# Lattice parameter a of CdS (rock salt) as a function of share of Cd replaced by Hg

The aim here is to find the share of Cd replaced by Hg at which CdS (rock salt) has a lattice parameter a of 5.438 Å, give or take 0.003 Å. Each run uses PBEsol in VASP. The available settings are limited to 0, 25, 50, 75 and 100 %.

First up is 0 %, giving 5.405 Å. Run one used an extreme setting, and its value was too low. That leaves settings on one side only, and 50 % comes next, giving 5.437 Å. That is within tolerance of the target, so the search stops here after two runs.